## Share of P replaced by As as a control parameter for the band gap of B2PN (P3m1)

Calculations at the PBE level with CP2K were used to find the share of P replaced by As for which the band gap of B2PN (P3m1) equals 0.21 eV to within 0.03 eV. No runs are possible at settings other than 0, 33.3, 66.7 and 100 %.

A first run at 100 % gave 0.00 eV.

The first run was performed at an end of the range of settings and fell short of the target. The remaining candidates therefore lay on one side only, and the calculation was repeated with 66.7 %, giving 0.19 eV. The deviation from the target of 0.21 eV is smaller than the tolerance, and the search was stopped at this point.